We want the share of As replaced by P at which the lattice parameter b of AlGa4Sb3As2 (Cm) comes to 7.2061 Å, give or take 0.0060 Å. Calculations with PET-MAD-S 1.6+D3(BJ) in UPET 0.3.1 should tell us. Keep in mind that the calculations can only be done at 0, 25, 50, 75 and 100 %.

Our first run is at 75 %. It comes out at 7.1583 Å. Since the result is too low and a single run gives no direction, we add a run at 25 %, which gives 7.2210 Å.

With the target somewhere between 25 % and 75 %, we pick 50 % from that range. It comes out at 7.1887 Å. The search ends without a match. 25 % and 50 % are neighbouring settings whose results bracket 7.2061 Å, yet both miss the tolerance. Best available: 25 %, with 7.2210 Å. Interpolating linearly between them gives about 37 %.